**Crystals that contain aluminium: selection of a crystal with a given minimum direct gap**

For 9 crystals that contain aluminium, the task is to find one whose minimum direct gap equals 1.9 eV within 0.1 eV, by calculating the minimum direct gap of single candidates in GPAW 26.7.0 with PBEsol. The table below lists the mean nearest-neighbour distance of the candidates, as determined in earlier calculations.

```
candidate,structure,mean nearest-neighbour distance (Å)
KAl2TlH8,Cmmm,1.893
AlGa2As2P,P3m1,2.414
Al6SeC3S2,P31m,2.049
YScAl2O6,Fm-3m,1.978
Al2AsP,Pmc2_1,2.393
Y2ScAlN4,P2/m,2.246
Ba4Y2ScAlSe10,Cm,2.758
Mg2NbAlO6,Fm-3m,2.021
MgAl4CdO8,F-43m,1.948
```

For crystals that contain aluminium, earlier results indicate that the minimum direct gap is mostly smaller where the mean nearest-neighbour distance is larger. The candidates are chosen on this basis.

Starting with Al2AsP, a value of 1.7 eV was obtained. Being below the target, the result points to a smaller mean nearest-neighbour distance. For Al6SeC3S2 (mean nearest-neighbour distance 2.049 Å), the calculation gave 1.9 eV. The value falls within the tolerance, so the search was stopped at this crystal.